Finding the biaxial strain in the (110) plane at which InCuSe2 (I-42d) reaches a target density

Using r2SCAN in the unnamed code, we searched for the biaxial strain in the (110) plane at which the density of InCuSe2 (I-42d) equalled 5.552 g/cm³ within 0.010 g/cm³. Calculations were limited to the settings 0, +0.8, +1.6 and +2.4 %.

The first run, at 0 %, gave 5.683 g/cm³. The result so far was too high. Since stretching a crystal usually lowers its density, the next run used +0.8 %, which gave 5.631 g/cm³.

Since the last step had not gone far enough, we continued to +2.4 %, which gave 5.526 g/cm³. The runs at +0.8 % and +2.4 % fell on either side of the target. A run at +1.6 %, between them, gave 5.579 g/cm³. We found that the target of 5.552 g/cm³ fell between the results for +1.6 % and +2.4 %, which were adjacent settings. Neither was within the tolerance. The best available setting was therefore +2.4 %, with 5.526 g/cm³, and a straight line between the two results suggested about +2.01 %.

For reference, the runs were tabulated as follows, in the sequence in which they were performed.

| strain (%) | density (g/cm³) |
|---|---|
| 0 | 5.683 |
| 0.8 | 5.631 |
| 2.4 | 5.526 |
| 1.6 | 5.579 |